This section searches 10 crystals of four elements for one with an effective hole mass of 0.582 mₑ to within 0.030 mₑ, calculating the effective hole mass of each candidate in turn with PW91 in FLEUR. All structures had been relaxed with PBEsol before these calculations.

Earlier calculations give the following values of the band gap for the candidates.

| candidate | structure | band gap (eV) |
|---|---|---|
| RbKSn2O3 | R-3m | 1.116 |
| Na2NbBiO6 | R-3 | 1.141 |
| MgZn2CdO4 | P3m1 | 0.505 |
| NaMgHBr2 | Pmmm | 3.704 |
| KScTi2O6 | I-42m | 2.071 |
| NaIn2AgS4 | C2/m | 0.935 |
| LuAl2BiO6 | Fm-3m | 2.510 |
| LuScAl2O6 | Fm-3m | 1.790 |
| LaScAl2O6 | R32 | 3.772 |
| YScAl2O6 | Fm-3m | 1.775 |

In earlier results for crystals of four elements, band gap and effective hole mass mostly rise together, with a larger band gap corresponding to a larger effective hole mass. Candidates are chosen accordingly.

1. Starting with KScTi2O6 gives 1.122 mₑ.
2. Too high. Moving to a smaller band gap, YScAl2O6 (1.775 eV) is calculated next and gives 0.683 mₑ.
3. This is too high, so a crystal with a smaller band gap is next: Na2NbBiO6, with a band gap of 1.141 eV. It gives 3.937 mₑ.
4. For Na2NbBiO6 the value departs from the target despite its band gap. Factors other than band gap play a role, and the search goes on. Since the result exceeds the target, the search turns to MgZn2CdO4, whose band gap is smaller, at 0.505 eV. Its result is 0.571 mₑ.

This meets the target within the tolerance, and the search among the crystals ends here.